Finding the strain along [100] under uniaxial stress that gives Ba2ScTaO6 (Pmm2) a chosen minimum direct gap

For Ba2ScTaO6 (Pmm2), we look for the strain along [100] under uniaxial stress at which the minimum direct gap equals 1.761 eV within 0.030 eV. Each run uses rSCAN in GPAW. The geometries rest on r2SCAN, with which we relax each crystal before the calculations reported here. Our calculations admit no settings other than -3, -1.5, 0, +1.5 and +3 %.

We begin at 0 % and obtain 1.912 eV. We are above the target but cannot yet tell which way to move, so we calculate at -1.5 % as well. This gives 2.035 eV. A linear estimate from the last two runs places the target near +1.8 %. We run at +1.5 %, the closest available setting, and obtain 1.819 eV. The last two runs, joined by a straight line, point to roughly +2.3 %. We choose +3 %, the nearest available setting, and find 1.744 eV. With this value inside the tolerance, the search stops. It takes four runs in all.

The following table lists every run described above, in the order in which it was made.

```
strain (%)  minimum direct gap (eV)
0                             1.912
-1.5                          2.035
1.5                           1.819
3                             1.744
```